Goal: a band gap of 1.443 eV, within 0.060 eV. Candidates: 11 crystals that contain selenium. Method: revPBE+D3(BJ) in CP2K, one candidate per run. The candidates and their known mean atomic mass are listed here.

| candidate | structure | mean atomic mass (u) |
|---|---|---|
| K5NaSe3 | P-62m | 51 |
| Zn2Cd3SeS4 | R3m | 68 |
| CdSe | zinc blende | 96 |
| AgBiSe2 | I4_1/amd | 119 |
| LiGaSe2 | P-4m2 | 59 |
| NaBiSe2 | R-3m | 97 |
| Cd4SeS3 | P-43m | 78 |
| BaSeO4 | F-43m | 47 |
| LiGaSe2 | R3m | 59 |
| BiSb3Te5Se | R3m | 129 |
| ZnSe | wurtzite | 72 |

We choose by mean atomic mass. For crystals that contain selenium, a higher mean atomic mass has mostly gone with a smaller band gap. First candidate: NaBiSe2. Result: 1.160 eV. Too low. Next is CdSe, whose mean atomic mass is lower (96 u). The result is 0.704 eV. CdSe went the wrong way, against the rule of thumb. The mean atomic mass alone does not decide the result. We continue. To raise the result, we pick ZnSe, whose mean atomic mass is lower at 72 u. The calculation gives 1.463 eV. So this is the crystal we wanted. It meets 1.443 eV.